Setting the density of NaLaHf2O6 (P4/mmm) by adjustment of the pressure

To find the pressure that brings the density of NaLaHf2O6 (P4/mmm) to 7.67 g/cm³ within 0.02 g/cm³, a series of MACE-MPA-0 calculations was run in MACE 0.3.16. Calculations are, however, available only at 0, 3, 6 and 9 GPa, so the answer must be drawn from these settings alone.

At 0 GPa, the calculation yields 7.38 g/cm³. Because pressure raises the density, a value that is too low indicates which side of the range to explore. The next run, at 3 GPa, yields 7.50 g/cm³.

Drawing a straight line through the two most recent results, one expects the target at roughly 7.2 GPa. At 6 GPa, the nearest available setting, the value is 7.62 g/cm³. The last step went in the right direction but not far enough, so the next run is at 9 GPa, further on. It gives 7.73 g/cm³. The search ends without success. Settings 6 GPa and 9 GPa are adjacent and bracket the target of 7.67 g/cm³, yet both results fall outside the tolerance. Of these, 6 GPa comes closest, giving 7.62 g/cm³, and a straight line between the two results would meet the target at roughly 7.4 GPa.